Which of 14 crystals that contain antimony has a volume per atom of 14.77 Å³, to within 0.60 Å³? I answer it with PBEsol in VASP, one candidate after another. For each candidate, the mean atomic mass is already known. The table gives it.

| candidate | mean atomic mass (u) |
|---|---|
| CeAgSb2 (P4/nmm) | 122.88 |
| Sn3Sb2 (P-3m1) | 119.93 |
| TaNbSb2O10 (Pm) | 48.38 |
| Ca2AgSb (Heusler) | 77.45 |
| KNaSb2O6 (R3) | 40.16 |
| VCdSb2 (R3m) | 101.72 |
| Al2InBSb4 (P3m1) | 83.33 |
| MnCr2Sb3 (P-3m1) | 87.37 |
| AlGa2SbP2 (P3m1) | 58.36 |
| Al3GaIn2Sb6 (P3m1) | 92.57 |
| BaPd2SbN (P4mm) | 97.19 |
| Al2InSbN2 (Imm2) | 53.09 |
| Al3Ga2Sb2As3 (R3m) | 68.87 |
| Ni3Sb4 (C2/m) | 94.73 |

Among crystals that contain antimony, a higher mean atomic mass mostly goes with a larger volume per atom, according to earlier results. That guides which candidate I try.

My first calculation is for Al3Ga2Sb2As3 and gives 25.35 Å³.

Too high, so I move to a lower mean atomic mass. KNaSb2O6 has 40.16 u and comes out at 14.56 Å³.

It falls within the tolerance, so this crystal is the one, found after two runs.